## Selection by band gap among crystals of space group P-4m2

From a set of 12 crystals of space group P-4m2, a crystal with a band gap of 1.9 eV, within 0.1 eV, is to be found by successive PW91 calculations with SIESTA 5.4.2. The following table lists the candidates together with their formation energy, taken from earlier calculations.

\begin{tabular}{lr}
\hline
candidate & formation energy (eV/atom) \\
\hline
Cs2Ge2Br3Cl3 & -1.4259 \\
In2AsP & -0.2541 \\
Cs2Sn2Br3Cl3 & -1.5392 \\
HfSnO4 & -2.4801 \\
Si3Sn & 0.1234 \\
Zn2HgSn3P6 & -0.1217 \\
Ti2Pt2SiGe & -0.8957 \\
B2SbN & 0.5214 \\
B2PN & -0.4503 \\
YGaN2 & -1.0295 \\
Cs2Pb2Br3Cl3 & -1.6120 \\
ZrTiSi2O8 & -2.9155 \\
\hline
\end{tabular}

In previous results for crystals of space group P-4m2, the formation energy and the band gap tend to move in opposite directions, so a higher formation energy is taken to indicate a smaller band gap when candidates are selected.

Calculation of the first candidate, Si3Sn, gives 0.3 eV. The result lies below the target, and the next candidate is therefore Cs2Sn2Br3Cl3, whose formation energy is lower at −1.5392 eV/atom. A value of 0.9 eV is obtained. The value falls short of the target, so a candidate with a lower formation energy is chosen. For ZrTiSi2O8 (−2.9155 eV/atom), 4.0 eV is obtained. A linear estimate from the last two results puts the target near a formation energy of −1.9832 eV/atom. The nearest remaining candidate, Cs2Pb2Br3Cl3, with −1.6120 eV/atom, yields 2.0 eV. The target of 1.9 eV is thus met by this crystal, and no further candidates were examined.